**Screening crystals of the Cu3Au type for a target Debye temperature**

This search covers 12 crystals of the Cu3Au type and targets a Debye temperature of 331.3 K within 9.0 K. The Debye temperature is calculated for each candidate in turn, with AM05 in SIESTA.

The mean atomic mass is already known for each candidate and is listed below.

```
candidate  mean atomic mass (u)
NaPb3                    161.15
NaIn3                     91.86
Ni3Au                     93.26
LiLa3                    105.92
InAg3                    109.61
NaHg3                    156.19
Ag3Au                    130.15
NaSn3                     94.78
Co3Au                     93.44
Cu3Ag                     74.63
Fe3Au                     91.13
NaCd3                     90.06
```

Since earlier results for crystals of the Cu3Au type mostly pair a higher mean atomic mass with a lower Debye temperature, we choose candidates accordingly.

We start with Ag3Au, which gives 220.7 K.

The value is too low, and NaSn3, having a lower mean atomic mass of 94.78 u, is therefore examined. It gives 158.8 K.

The result for NaSn3 moved away from the target, against the rule of thumb, so the mean atomic mass is not all that counts. We continue the search. Since the value falls short, we try Cu3Ag, whose mean atomic mass is lower at 74.63 u. It gives 331.3 K.

This crystal fits the search, and no further candidates need to be checked.